This memo describes a search among 11 crystals that contain nitrogen for a crystal whose density is 5.1 g/cm³, within 0.1 g/cm³. Each candidate is calculated in turn with TPSS in VASP. Below is a table of the candidates and their known mean atomic mass.

| candidate | mean atomic mass (u) |
|---|---|
| ScInN2 (R-3m) | 46.95 |
| NbV2N3 (P-62m) | 39.47 |
| Sc2AlInN4 (R3m) | 35.97 |
| GaIn7N8 (Pmm2) | 61.59 |
| ZnSnN2 (R-3m) | 53.03 |
| VN (zinc blende) | 32.47 |
| SrZnNF (P4/nmm) | 46.50 |
| Al2InAsN2 (P3m1) | 45.29 |
| GaInN2 (Pmc2_1) | 53.14 |
| Si4GePbN8 (R3m) | 36.02 |
| HfIn3N4 (Pm-3m) | 72.37 |

The selection is guided by a trend seen in earlier results for crystals that contain nitrogen: a higher mean atomic mass mostly comes with a higher density.

A first calculation for Al2InAsN2 gives a density of 4.7 g/cm³. Since the value is too low, the next choice is ScInN2, with a higher mean atomic mass of 46.95 u. The result is 6.4 g/cm³. Since the value is too high, the next choice is SrZnNF, with a lower mean atomic mass of 46.50 u. The result is 5.4 g/cm³. The search stops here. Based on the results collected and the rule used for the search, the crystal we are looking for should have a mean atomic mass between 45.29 u and 46.50 u, but no candidate that has not yet been tried lies in that interval. The nearest value found was 5.4 g/cm³, for SrZnNF.